**Target lattice parameter b of WMoSe4 (single layer): determination of the share of Se replaced by S**

The share of Se replaced by S is sought at which WMoSe4 (single layer) has a lattice parameter b of 5.7602 Å within 0.0070 Å. Each run is a GFN1-xTB calculation in tblite. Settings other than 0, 25, 50, 75 and 100 % are not available.

A first run at 50 % yields 5.6668 Å. The result falls short of the target, and one run cannot show the way, so a run at 100 % follows. It yields 5.6128 Å.

Wrong direction. The next run, on the other side at 0 %, gives 5.7564 Å. The result is within the tolerance, so the search stops here, after three runs.